Candidates: 10 crystals that contain aluminium. Wanted: a bulk modulus of 75 GPa, tolerance 1 GPa. The bulk modulus is computed candidate by candidate with PBE in VASP 6.6.1. Table of mean nearest-neighbour distances, one per candidate, from earlier calculations:

```
candidate  structure  mean nearest-neighbour distance (Å)
AlGa2As3       I-4m2                                2.485
Al2GaInP4      P-4m2                                2.411
AlInAsP         Pmm2                                2.476
VAlC2           P3m1                                1.939
Al2GaAs2N       P3m1                                2.195
AlInBiP         Pmm2                                2.579
Al4Sb2AsP      P-42m                                2.509
Al4BiSb3       P-4m2                                2.713
GaAlSb2         C2/m                                2.861
MgAlGaSe4        R3m                                2.502
```

For crystals that contain aluminium, earlier results link mean nearest-neighbour distance and bulk modulus. A larger mean nearest-neighbour distance mostly means a lower bulk modulus. The next candidate is chosen on that basis.

The first candidate is AlInBiP. Its bulk modulus comes out as 48 GPa. The value is too low, so the search moves to a smaller mean nearest-neighbour distance. Al2GaInP4 has 2.411 Å, and its result is 75 GPa. The target was 75 GPa. This crystal meets it. No further candidates are needed.